The question considered here is which of 13 crystals of two elements reaches a maximum zone-centre phonon frequency without LO shift of 506.2 cm⁻¹ to within 10.0 cm⁻¹. Calculations in VASP with PBEsol address it, candidate by candidate. Earlier calculations provide the mean nearest-neighbour distance for every candidate. These values are collected below.

| candidate | mean nearest-neighbour distance (Å) |
|---|---|
| AgRu3 (Cu3Au type) | 2.71 |
| Ni2B (I4/mcm) | 2.11 |
| Hf2Cu (I4/mmm) | 2.80 |
| ZrHf5 (P-6m2) | 2.91 |
| MgN2 (I4/mmm) | 1.55 |
| NiCu2 (fluorite) | 2.34 |
| PdIr3 (Cu3Au type) | 2.72 |
| TaGe (zinc blende) | 2.51 |
| Ga2Ni (P-3m1) | 2.45 |
| Al2Cu (CdI2 type) | 2.55 |
| ZrSe (WC type) | 2.72 |
| NaZn3 (Cu3Au type) | 2.88 |
| Au2Sn (I4/mmm) | 2.82 |

The choice of candidates draws on earlier results for crystals of two elements, which indicate that a larger mean nearest-neighbour distance mostly goes together with a lower maximum zone-centre phonon frequency without LO shift. The calculation for Au2Sn, taken first, gives 135.5 cm⁻¹. This value is too low, so a crystal with a smaller mean nearest-neighbour distance is considered next: Ga2Ni, whose mean nearest-neighbour distance is 2.45 Å. It gives 246.6 cm⁻¹. Drawing a straight line through the two most recent results, the target corresponds to a mean nearest-neighbour distance of roughly 1.59 Å. Among the candidates left, MgN2, with 1.55 Å, lies closest, and its calculation gives 1505.6 cm⁻¹. A linear estimate from the last two results puts the target near a mean nearest-neighbour distance of 2.26 Å. The closest remaining candidate is NiCu2 (2.34 Å), which yields 270.2 cm⁻¹. A straight line through the last two results places the target at a mean nearest-neighbour distance of about 2.19 Å. Of the remaining candidates, Ni2B comes nearest, with 2.11 Å, and it gives 501.4 cm⁻¹. The result matches the target of 506.2 cm⁻¹ within the tolerance, so this crystal is identified as the one sought.